This entry looks for the pressure at which Mo3Sb7 (Im-3m) has a volume per atom of 21.91 Å³, within 0.04 Å³. The runs use r2SCAN in VASP 6.6.1. Calculations can be run at 0, 1, 2, 3 and 4 GPa and at no other settings.

Starting at 4 GPa gives a value of 21.56 Å³. A value that is too low calls for a change of setting. It is known that pressure lowers the volume per atom. This points to 2 GPa. With 2 GPa, the value is 21.90 Å³. That is within the allowed distance from 21.91 Å³. The search is complete.